The task is to pick from 13 crystals that contain indium one whose formation energy is −0.471 eV/atom, to within 0.030 eV/atom. I run r2SCAN calculations in VASP 6.6.1 for one candidate after another.

From earlier calculations, the candidates have the following mean nearest-neighbour distances.

| candidate | structure | mean nearest-neighbour distance (Å) |
|---|---|---|
| Al3In2Sb5 | Imm2 | 2.7023 |
| In2BiSe4 | P4/nnc | 2.6647 |
| AlInAu2Sb4 | P222 | 2.8258 |
| InNO4 | P3_121 | 1.5098 |
| GaInB2As4 | P4/mmm | 2.4902 |
| In3BAs2P2 | Pmm2 | 2.3231 |
| Al3InBi3As | Cm | 2.6420 |
| AlIn2PN4 | Pm | 1.8201 |
| In3AsP2 | I4/mmm | 2.7407 |
| InAg | C2/m | 2.8504 |
| AlIn5As5N | Pm | 2.4577 |
| InAg7AuSn | Pm | 2.8814 |
| Ga3In2Sb5 | R3m | 2.7012 |

Among crystals that contain indium, a larger mean nearest-neighbour distance has mostly gone with a higher formation energy in earlier results, and this guides my choice. First I calculate In3BAs2P2: −0.138 eV/atom. To bring the value down I need a smaller mean nearest-neighbour distance, so I calculate AlIn2PN4 (1.8201 Å) and find −0.476 eV/atom. The result is within the tolerance, so this is the crystal I wanted.